We seek the pressure at which Mg2SiGeN4 (I-4) has a band gap of 3.561 eV, within 0.020 eV. The calculations use PBE in GPAW. The available settings are 0, 2.5, 5 and 10 GPa. No others can be used.

First run: at 0 GPa, the value is 3.234 eV. An extreme setting was tried first. The value there is too low. Only one direction is left open. Setting 2.5 GPa is run next. It yields 3.351 eV. Draw a straight line through the last two points. It meets the target near 7.0 GPa. At 5 GPa, the closest setting, we get 3.463 eV. Right direction, too small a step. The next run goes further, to 10 GPa. It returns 3.559 eV. The target of 3.561 eV is met within the tolerance. The search stops here.